### The minimum direct gap of GeBi2Te4 (single layer) versus the biaxial strain in its plane, and where it meets the target

To find the biaxial strain in its plane at which the minimum direct gap of GeBi2Te4 (single layer) comes to 0.62 eV (within 0.01 eV), I ran PBE calculations in FLEUR. Before these runs, all structures were relaxed with PBEsol. The available runs are at -1, 0, +1 and +2 %, and computing at any other setting was not possible.

A first run at +2 % yields 0.55 eV. With the first run at the end of the range already too low, the search could only move one way. Running +1 % gave 0.62 eV. That matches 0.62 eV within tolerance, so the search is done.